At which biaxial strain in the (100) plane does Pb6Te2SeS3 (C2/m) attain a mean nearest-neighbour distance of 2.9882 Å, within 0.0010 Å? PET-OMAD-S calculations in UPET address this. Within this study, simulations are restricted to -1, -0.5, 0, +0.5 and +1 %.

A first calculation at -1 % returns 2.9777 Å.

At this stage the result is too low. It is known that stretching a crystal usually moves its atoms apart. The search therefore moves to 0 %, which yields 2.9967 Å.

From a straight line through the two latest results, the target lies near -0.45 %. We use -0.5 %, the closest setting, and obtain 2.9886 Å.

Agreement with the target of 2.9882 Å is within the tolerance, which concludes the search after three runs.